The task is to find the biaxial strain in the (11-20) plane at which GeSn (R-3m) has a density of 5.761 g/cm³, within 0.020 g/cm³. The runs use r2SCAN in VASP 6.6.1. Runs can be made only at -4.5, -3, -1.5 and 0 %. Settings in between cannot be run.

A first calculation at 0 % yields 5.452 g/cm³. Because stretching a crystal usually lowers its density and the current value is too low, the next setting to try is −1.5 %. This yields 5.555 g/cm³. From the last two runs, a straight line puts the target at about −4.5 %. At −4.5 % the value is 5.755 g/cm³. The target was 5.761 g/cm³. This result is within the tolerance, so the search ends.